# Locating a crystal of required effective electron mass among crystals of space group C2

Problem: from 13 crystals of space group C2, find a crystal with an effective electron mass of 0.72 mₑ (tolerance 0.06 mₑ). The effective electron mass is computed with PBEsol in the unnamed plane-wave code for one candidate at a time.

Earlier calculations give the following values of band gap for the candidates.

| candidate | band gap (eV) |
|---|---|
| Li4ZrCO6 | 4.325 |
| Al2Au2SeS3 | 1.594 |
| LuYSi2O7 | 4.735 |
| Na3LiNb4O12 | 3.761 |
| Li4HfCO6 | 4.332 |
| NaLi3H8N4 | 2.593 |
| ZnCu2SiSe2S2 | 0.811 |
| AlGaP2S8 | 1.816 |
| MnZnAl4Te8 | 0.444 |
| ZnAu2SiSe2S2 | 0.617 |
| RbCuH2O2 | 2.258 |
| ScPSe2S2 | 0.837 |
| ZnSi2GeO7 | 3.588 |

For crystals of space group C2, earlier results indicate that a larger band gap mostly goes with a larger effective electron mass. The search uses this relation.

We start with ZnCu2SiSe2S2, which gives 0.14 mₑ. The result is below the target. The next candidate should have a larger band gap, and AlGaP2S8 (band gap 1.816 eV) gives 0.75 mₑ. Since this value is within the tolerance of the target, the crystal is the one sought, found after two runs.